Screening films with (0001) faces for a given ionisation energy

Which of 15 films with (0001) faces has an ionisation energy of 8.05 eV, within 0.20 eV? I calculate the ionisation energy one candidate at a time with HSE06@PBE in GPAW. All calculations start from structures relaxed with PBEsol.

Earlier calculations give the band gap of each candidate:

```
candidate,crystal structure,film,band gap (eV)
Si3N4(0001),–,"7 Å, N at the surface",3.345
Bi2O3(0001),R-3c,9.2 Å,3.163
Si15P2N18(0001),–,"7 Å, P at the surface",2.809
Al8In2O15(0001),–,"11 Å, In at the surface",3.686
In2O3(0001),R-3c,4.8 Å,2.688
Si3Cl(0001),–,"10 Å, H-capped, Cl at the surface",1.354
Al5InO9(0001),–,"13 Å, In at the surface",3.614
Si2SeO3(0001),–,"7 Å, Se at the surface",3.528
Ga3NO3(0001),P6_3/m,6.2 Å,3.011
Y2O3(0001),R-3c,7.5 Å,4.276
SiO2(0001),P3_221,10.9 Å,5.679
CO2(0001),P3_221,4.6 Å,7.666
Rb3Sb(0001),P6_3/mmc,11.1 Å,0.753
Lu2O3(0001),P-3m1,11.4 Å,5.641
MgSnO3(0001),R-3,4.7 Å,4.733
```

Within films with (0001) faces, earlier results link a larger band gap to a higher ionisation energy in most cases. I let this steer the search. I start with Al5InO9(0001), which gives 5.75 eV. Too low. I pick SiO2(0001), with a larger band gap of 5.679 eV, and get 9.75 eV. Fitting a straight line to the last two results gives a band gap of about 4.801 eV. The nearest candidate left is MgSnO3(0001), at 4.733 eV, which gives 6.90 eV. A linear estimate places the target at about 5.115 eV in band gap. Among the remaining crystals, Lu2O3(0001) (5.641 eV) is nearest. Its result is 8.01 eV. The result is close enough to 8.05 eV. I take this crystal as the answer.